The density of Ge3Sn2 (R-3m) should come to 5.516 g/cm³, give or take 0.009 g/cm³. We vary the biaxial strain in the (0001) plane and compute the density with GFN1-xTB in tblite. We can only run the calculations at -1.6, -0.8, 0, +0.8 and +1.6 %.

Starting at -1.6 % yields 5.585 g/cm³. Because stretching a crystal usually lowers its density, a result that is too high calls for a move toward 0 %. That run gives 5.491 g/cm³.

From the last two runs, a straight line hits the target at roughly -0.43 %. At -0.8 %, the closest setting, the result is 5.537 g/cm³. Neighbouring settings -0.8 % and 0 % bracket the target of 5.516 g/cm³. Neither result is close enough. The nearer one is -0.8 %, with 5.537 g/cm³. A straight line between them meets the target at about -0.43 %.

The table below lists all runs in the order they were made.

```
strain (%)  density (g/cm³)
-1.6                  5.585
0                     5.491
-0.8                  5.537
```